### KLiSnN2 (P-4m2): search over biaxial strain in the (100) plane for a target density

I want to find the biaxial strain in the (100) plane at which the density of KLiSnN2 (P-4m2) reaches 3.797 g/cm³, within 0.006 g/cm³, using PBEsol calculations in VASP. The settings open to me are -1, -0.5, 0, +0.5 and +1 %, and nothing else.

At 0 % the result is 3.767 g/cm³.

The current value is too low, and stretching a crystal usually lowers its density. That points me to -0.5 %, which came out at 3.795 g/cm³. That matches 3.797 g/cm³ within tolerance. Done.